Target: a minimum direct gap of 3.28 eV, give or take 0.40 eV. Candidates: 12 crystals that contain fluorine. Method: GLLB-SC in GPAW, one crystal per run. The crystal structures were relaxed beforehand with PBEsol, a different method from the one used here. The mean atomic mass is known for all candidates. Here it is:

```
candidate    structure  mean atomic mass (u)
PbF2              Pnma                 81.73
Cs2LiGaH4F2       C2/m                 38.45
CaF2              Pnma                 26.02
Ca2ZnF6           Immm                 28.84
SrIF          P6_3/mmc                 77.84
PbIF            P4/nmm                117.70
KSbF6            Fm-3m                 34.36
AlF3              R-3c                 20.99
HgPtF6            R-3m                 63.71
BaIF            P4/nmm                 94.41
BaCuSF          P4/nmm                 62.98
Mg3CdF8           Pmmm                 28.11
```

For crystals that contain fluorine, earlier results point one way: a higher mean atomic mass mostly comes with a smaller minimum direct gap. The choice of candidate follows this.

1. The first run, for Mg3CdF8, gives 8.82 eV.
2. Above target. Next is SrIF, with a higher mean atomic mass of 77.84 u. Result: 6.40 eV.
3. Too high. So next a crystal with a higher mean atomic mass: BaIF, whose mean atomic mass is 94.41 u. It gives 6.48 eV.
4. The rule of thumb fails for BaIF: its result moves away from the target. The mean atomic mass is not the whole story, and we keep going. Since that is too high, we pick a crystal with a higher mean atomic mass, namely PbIF at 117.70 u. It gives 3.53 eV.

That matches the target of 3.28 eV, so this crystal is the one, found after four runs.